### Tuning the band gap of Al2Ga4As3P3 (Cm) by share of As replaced by Sb

At which share of As replaced by Sb does the band gap of Al2Ga4As3P3 (Cm) reach 0.88 eV, within 0.05 eV? This was determined by SCAN calculations in GPAW 26.7.0. The geometries were taken from an earlier relaxation performed with PBE. The available settings are limited to 0, 33.3, 66.7 and 100 %.

The first run, at 66.7 %, gives 0.62 eV. The value is too low. To establish which way to move, a further run is made at 100 %, with the result 0.34 eV.

From a linear estimate based on the last two runs, about 36 % is expected to give the target. The calculation is therefore run at 33.3 % and returns 0.88 eV. The tolerance is satisfied with this run, which concludes the search after three runs.

For reference, the runs are summarised below in the order of their execution.

| share replaced (%) | band gap (eV) |
|---|---|
| 66.7 | 0.62 |
| 100 | 0.34 |
| 33.3 | 0.88 |